Screening of crystals of space group P3m1 for a target minimum direct gap

Among 12 crystals of space group P3m1, the one with a minimum direct gap of 1.35 eV, within 0.10 eV, is sought. The minimum direct gap is calculated for one candidate at a time with LDA in CP2K.

Earlier calculations provide the mean nearest-neighbour distance of every candidate, as summarised in the table below.

```
candidate,mean nearest-neighbour distance (Å)
Y2CdSe4,2.611
AsTeI,2.860
Ga8Te2Se3S3,2.425
Al3In2BN6,1.826
AlInTeSe,2.623
GeC,1.950
Al4SbAs3,2.465
AlGaB2N4,1.637
SnC,2.145
CdZnS2,2.354
Zn2CdS3,2.329
CuBiSbCl,2.527
```

For crystals of space group P3m1, a larger mean nearest-neighbour distance has been found in earlier results to go mostly with a smaller minimum direct gap, and the selection was guided accordingly.

For AsTeI, the first candidate, the minimum direct gap is calculated to be 1.08 eV. Since the value is too low, the search moves to a smaller mean nearest-neighbour distance. For Y2CdSe4, with 2.611 Å, 0.43 eV is obtained. The result for Y2CdSe4 moved away from the target, contrary to the rule of thumb, so the mean nearest-neighbour distance alone does not determine the outcome. The search is continued. As the value falls short of the target, a candidate with a smaller mean nearest-neighbour distance is chosen, namely Zn2CdS3 (2.329 Å), which yields 1.32 eV. This is within the tolerance of the target, 1.35 eV, and this crystal is therefore identified as the one sought. The search ended after three runs.